This entry searches for the biaxial strain in the (010) plane at which Cu5Pd (C2/m) has a density of 9.102 g/cm³, within 0.020 g/cm³. All runs use PBE in GPAW. Runs are available only at -0.8, 0, +0.8 and +1.6 %.

The search starts at 0 %. The result is 9.231 g/cm³. The value is too high, and stretching a crystal usually lowers its density. So +0.8 % comes next. It gives 9.153 g/cm³. By a straight line through the last two results, the target lies near +1.32 %. So the next run is at +1.6 %. It gives 9.071 g/cm³. Result: no setting found. The target, 9.102 g/cm³, sits between the values for the neighbouring settings +0.8 % and +1.6 %. +1.6 % is nearest with 9.071 g/cm³. A linear estimate places 9.102 g/cm³ at about +1.30 %.